Searching crystals of space group C2/m that contain nitrogen for a given effective hole mass

The workflow calculates the effective hole mass of 16 crystals of space group C2/m that contain nitrogen, one at a time. It stops when a result lies within 0.020 mₑ of 0.728 mₑ. The calculations use PBEsol in VASP 6.6.1. Earlier calculations give the band gap for every candidate. They are listed below.

| candidate | band gap (eV) |
|---|---|
| Hf2N2O | 1.921 |
| HfSiGe4N8 | 0.983 |
| Y2Sc3InN6 | 0.504 |
| K2NaN9 | 4.281 |
| Al3BN4 | 2.317 |
| YSc2InN4 | 0.857 |
| Sc2AlGaInN5 | 0.904 |
| Sc5Al3N8 | 0.395 |
| Ba4Sr2H3N3 | 1.703 |
| ScAl4InN6 | 2.398 |
| YAl2GaN4 | 1.777 |
| Ca2MgC3N6 | 3.574 |
| MgZn3W4N8 | 0.346 |
| Zn3Si2GeN6 | 1.537 |
| YSc6InN8 | 0.311 |
| Sc2Al2InN5 | 1.705 |

Earlier results for crystals of space group C2/m that contain nitrogen show that those with a larger band gap mostly have a larger effective hole mass. This guides the choice of candidates. MgZn3W4N8 is calculated first. It gives 0.577 mₑ. This result is too low. The next candidate therefore has a larger band gap. It is YSc2InN4, with a band gap of 0.857 eV. Its result is 0.529 mₑ. YSc2InN4 breaks the expected tendency. Its result is further from the target than before. The band gap is therefore not the only factor. Since the value is too low, the next crystal needs a larger band gap. Zn3Si2GeN6 has a band gap of 1.537 eV. Its calculated value is 0.735 mₑ. This is the crystal the search was looking for. It was found after three runs.